A crystal with a transverse speed of sound of 1.293 km/s, to within 0.100 km/s, is to be found among 11 crystals of three elements. Each candidate is calculated in turn with PET-OMAD-S in UPET. Earlier calculations provide the volume per atom of every candidate. The values are shown below.

```
candidate,structure,volume per atom (Å³)
NaYS2,R-3m,22.09
Si9Ge2Sn,Cm,21.44
CsRbI2,P4/mmm,52.35
Pb3SeS2,Cmmm,26.65
Al6P5N,P31m,18.31
Pb10SeS9,C2/m,26.00
MoSiN2,R-3m,8.78
Cd2TeSe,P-4m2,31.10
Hg5Te2Se3,R3m,31.14
In4Sb3P,Pmm2,32.01
HfAlAu2,Heusler,17.46
```

The choice was guided by earlier results for crystals of three elements, in which the transverse speed of sound is mostly lower where the volume per atom is larger. For the first candidate, Cd2TeSe, a value of 1.540 km/s is found. A crystal with a larger volume per atom is required, as the last value is too high. Hg5Te2Se3, whose volume per atom is 31.14 Å³, yields 1.232 km/s. The target of 1.293 km/s is matched within the tolerance by this crystal, and the search was closed after two runs.